MgZnCdO3 (P-3m1): the biaxial strain in the (11-20) plane that gives a minimum direct gap of 2.368 eV within 0.020 eV is sought. Each run uses HSE06 in VASP 6.6.1. Before this step, each structure was relaxed with PBEsol. The available settings are -2, -1, 0, +1 and +2 %, and no others can be run.

First run at 0 % gives 2.587 eV. Above target. One run does not show which way to go, so -2 % is tried next: 2.671 eV. Wrong direction. Switching to +2 % gives 2.368 eV. This is within tolerance of the target, so the search ends.